Sought among 12 crystals of space group P4_2/mnm: a formation energy of -3.4885 eV/atom, within 0.1000 eV/atom. Candidates are calculated one at a time with r2SCAN in the unnamed plane-wave code.

Candidates and their known mean atomic mass:

| candidate | mean atomic mass (u) |
|---|---|
| NiF2 | 32.2 |
| MnF2 | 31.0 |
| SnO2 | 50.2 |
| Li2TiF6 | 19.5 |
| NbNi4P2 | 55.7 |
| In3Ru | 111.4 |
| Al2MoO6 | 27.3 |
| FeF2 | 31.3 |
| Ti2Sn3O10 | 40.8 |
| GaN | 41.9 |
| WO2 | 71.9 |
| V8N | 46.8 |

Previous results for crystals of space group P4_2/mnm mostly pair a higher mean atomic mass with a higher formation energy, and candidates are chosen accordingly.

In3Ru first. Its formation energy comes out as -0.2414 eV/atom. Above the target, so a lower mean atomic mass is tried next. Ti2Sn3O10, at 40.8 u, gives -2.4278 eV/atom. The value is above the target, so the next candidate has a lower mean atomic mass. This is Al2MoO6 (27.3 u), which gives -2.7172 eV/atom. The result is too high, which points to a lower mean atomic mass. The next candidate is therefore Li2TiF6, with a mean atomic mass of 19.5 u, and it gives -3.5099 eV/atom. Match found after four runs: this crystal meets -3.4885 eV/atom within tolerance.